PBEsol calculations with VASP locate the share of Cl replaced by H giving NaCl (rock salt) a longitudinal speed of sound of 5.07 km/s (tolerance 0.07 km/s). Calculations are available only at 0, 25, 50, 75 and 100 %.

The run at 0 % returns 4.57 km/s. The opening run at an extreme setting came out too low, which leaves settings on one side only. At 50 %, the value is 5.11 km/s. This meets the target of 5.07 km/s within tolerance, ending the search after two runs.